This search looks among 12 crystals of space group Pmmm for one whose shear modulus is 76 GPa within 2 GPa, calculating candidates one by one with SevenNet-0 in SevenNet. Values of the mean nearest-neighbour distance from earlier calculations are available for all candidates and appear in the table that follows.

```
candidate   mean nearest-neighbour distance (Å)
NiPtRhRu                                   2.66
HfTa2NbO8                                  2.04
Hf2GeSnO8                                  1.99
Hf2SiSnO8                                  1.97
BaSrZrNbO6                                 2.24
HfSiGe2O8                                  1.89
ScHfGa4                                    2.65
Hf2TiNbO8                                  2.05
ZrGeO4                                     1.99
MnFeCo5Pt                                  2.47
Ti2SiSnO8                                  1.92
Zr2SiSnO8                                  1.97
```

Among crystals of space group Pmmm, a larger mean nearest-neighbour distance has mostly gone with a lower shear modulus in earlier results, which helped direct the search.

For the first candidate, BaSrZrNbO6, the calculation gives 58 GPa. Since the result lies below the target, we turn to a crystal with a smaller mean nearest-neighbour distance, namely Hf2TiNbO8 (2.05 Å), which yields 77 GPa. Its value matches the target of 76 GPa within the tolerance, so this crystal is the one the search was looking for.